Which of 12 crystals that contain phosphorus has a maximum atomic spin moment of 1.77 μB, within 0.10 μB? The maximum atomic spin moment was calculated for one candidate at a time with PBEsol in GPAW 26.7.0.

The mean nearest-neighbour distance of each candidate is known from earlier calculations and is listed in the table below.

| candidate | mean nearest-neighbour distance (Å) |
|---|---|
| BaFe2BiP (I4mm) | 2.482 |
| K4CuP2 (R-3m) | 2.804 |
| CsMn2P2 (I4/mmm) | 2.514 |
| BaFe2P2Cl2 (C2/m) | 2.322 |
| MnCdPI (Cm) | 2.494 |
| Mn2FeP6C6 (P-31m) | 1.714 |
| Li4Fe4SbAsP2 (I4mm) | 2.399 |
| Fe5B2P (I4/mcm) | 2.081 |
| KTiPBr (R3m) | 2.708 |
| FePO3 (R3m) | 1.717 |
| Cr2Cu2AsP (P4mm) | 2.379 |
| CaCo2P2 (I4/mmm) | 2.366 |

Earlier results for crystals that contain phosphorus show that those with a larger mean nearest-neighbour distance mostly have a smaller maximum atomic spin moment. This tendency guides the choice of the next candidate.

Starting with Cr2Cu2AsP, the result is 2.33 μB.

To lower the result, a candidate with a larger mean nearest-neighbour distance is needed. MnCdPI, at 2.494 Å, gives 3.16 μB.

With MnCdPI, the result departed from the target despite the rule of thumb. Other factors besides the mean nearest-neighbour distance evidently play a part, and the search goes on. As the result exceeds the target, the search moves to a larger mean nearest-neighbour distance. The next candidate, K4CuP2 (2.804 Å), yields 0.15 μB.

Linear estimate from the last two results: a mean nearest-neighbour distance of about 2.637 Å. The closest remaining candidate is KTiPBr, at 2.708 Å. It gives 0.67 μB.

Linear estimate from the last two points: target at a mean nearest-neighbour distance of about 2.505 Å. Closest remaining candidate: CsMn2P2, at 2.514 Å. Result: 1.74 μB.

Since the value is within the tolerance, this crystal is identified as the one sought, and no further candidates need to be examined.